This page tracks a search among 12 films that contain aluminium. The goal is an ionisation energy of 7.918 eV, give or take 0.100 eV. Candidates are calculated one by one with r2SCAN in VASP. We already have band gaps for all candidates from earlier calculations. They are listed below.

```
candidate,crystal structure,film,band gap (eV)
AlIn2SbAs2(100),Imm2,6.5 Å,0.5
Al3GaInP5(11-20),R3m,5.9 Å,0.8
Al2InPN2(11-20),P3m1,3.5 Å,2.3
Al2GaAs3(11-20),P3m1,6.0 Å,0.6
Al3Ga2Sb4P(11-20),R3m,8.5 Å,1.0
AlGaIn2P4(010),Cm,8.1 Å,1.7
AlInP2(11-20),R3m,9.9 Å,1.4
ScAlN2(001),–,"8 Å, Sc at the surface",0.7
K2NaAlF6(110),Fm-3m,8.6 Å,6.3
AlGaS3(001),C2/m,6.8 Å,2.5
Y2ScAlO6(11-20),P-6m2,7.1 Å,3.7
Sc2AlIn3N6(010),C2/m,14.4 Å,0.6
```

Earlier results for films that contain aluminium show a trend. Those with a larger band gap mostly have a higher ionisation energy. We use this to guide the choice. First up is Y2ScAlO6(11-20), with an ionisation energy of 5.304 eV. Too low. We move to a larger band gap and try K2NaAlF6(110) (6.3 eV). The result is 7.901 eV. This is the crystal the search was after. It took two runs to find it.